# Setting the minimum direct gap of GeSe (single layer) by biaxial strain in its plane

At what biaxial strain in its plane does the minimum direct gap of GeSe (single layer) reach 1.109 eV, within 0.020 eV? Calculations with PBEsol in GPAW 26.7.0 answer this. Only -1.5, 0, +1.5 and +3 % are open to calculation.

A first calculation at 0 % gives 0.859 eV.

This is too low. With a single run the direction is unknown, so we test -1.5 % and get 0.719 eV.

Assuming a straight line through the last two runs, the target falls at about +2.7 %. The nearest setting, +3 %, gives 1.109 eV.

That is within the tolerance, so no further run is needed. Total: three runs.